**Biaxial strain in the (0001) plane as a control parameter for the volume per atom of GaIn6As7 (R3m)**

This section determines which biaxial strain in the (0001) plane brings the volume per atom of GaIn6As7 (R3m) to 28.602 Å³ within 0.030 Å³, using PBE in VASP. Calculations are available only at -0.5, 0, +0.5 and +1 %.

The initial run is made at 0 % and gives 28.814 Å³. It is known that stretching a crystal usually gives it more volume. Given a result that is too high, the search continued with -0.5 %, which gave 28.607 Å³. The value falls within the tolerance, which ends the search after two runs.